The task: find the pressure at which AlInCdO4 (R3m) has a band gap of 1.16 eV, within 0.01 eV. We use PBE in ABINIT 10.8.3 for each run. The calculations can be done at 0, 5, 10 and 15 GPa. No other settings are available.

The first run, at 0 GPa, gives 0.92 eV. The first run sat at one end of the settings, and the value was too low. There is nowhere to go but the other way. So the next run uses 5 GPa, which gives 1.02 eV.

A straight line through the last two runs reaches the target at about 12.0 GPa. The nearest available setting is 10 GPa. It gives 1.10 eV. A straight line through the last two points meets the target at roughly 13.7 GPa. So we try 15 GPa next. The result is 1.16 eV. The search ends here, after four runs, since this result meets the target within the tolerance.